Using MACE 0.3.16 and MACE-MPA-0+D3(BJ), the longitudinal speed of sound is calculated for candidates from a set of 14 crystals that contain germanium, one at a time, until a value within 0.2 km/s of 3.4 km/s is found. The mean atomic mass of each candidate is already known and is listed below.

```
candidate       structure  mean atomic mass (u)
Hf2GeSnO8              Pm                  56.4
SiGeSn2O8              C2                  38.8
SiGe3C4             P-43m                  36.8
SiGeO4                I-4                  27.5
SiGe3N4O2              P1                  33.4
Zn4Si3GeSb8           P-4                  87.0
ZrHfTiGeO8            I-4                  43.2
Ga2GeS              I-42d                  61.0
Cs2GeI6             Fm-3m                 122.2
SiGe2SnO8              P1                  35.0
HfGe5N4O6              Cm                  43.4
MgCdGe2P4             I-4                  50.7
MgCu2GeTe4            I-4                  91.8
Mg3ZnSi2Ge2O12         P1                  26.6
```

In earlier results for crystals that contain germanium, crystals with a higher mean atomic mass mostly had a lower longitudinal speed of sound, and this is used to direct the search.

1. Candidate 1: SiGe3N4O2. Calculated longitudinal speed of sound: 6.4 km/s.
2. To lower the result, Zn4Si3GeSb8 is chosen, whose mean atomic mass is higher (87.0 u). Its value is 3.9 km/s.
3. Linear estimate: target at mean atomic mass ≈ 97.7 u. Nearest remaining candidate: MgCu2GeTe4, mean atomic mass 91.8 u. Result: 3.4 km/s.

This crystal is the one sought, and the search ends.